To find the biaxial strain in the (0001) plane at which Ti3Nb2W3N8 (P3m1) has a volume per atom of 10.315 Å³, within 0.020 Å³, a series of PBEsol calculations was run in VASP 6.6.1. Only the settings 0, +1, +2 and +3 % were available for the runs.

The first run, at 0 %, gives 9.995 Å³. At this point the result is too low. It is known that stretching a crystal usually gives it more volume. This points the search toward +1 %, where the value is 10.156 Å³. A linear estimate from the last two results places the target near +2.0 %, so the next run is at +2 %, the closest available setting. It yields 10.316 Å³. This is within the tolerance of the target, so the search ends here.